At which strain along [0001] under uniaxial stress does the volume per atom of Li2TiWO6 (R3) reach 10.48 Å³, within 0.01 Å³? Runs with PBE in VASP answer this. The choice is limited to -2.4, -1.2, 0, +1.2 and +2.4 %, since calculations are possible at these settings and at no others.

Starting at 0 %, the result is 10.34 Å³. It is known that stretching a crystal usually gives it more volume. Because the current value is too low, the next run used +1.2 % and obtained 10.41 Å³.

The last two runs, joined by a straight line, point to about +2.4 %. At +2.4 %, the nearest available setting, the result is 10.48 Å³. This is within the tolerance. The search is complete after three runs.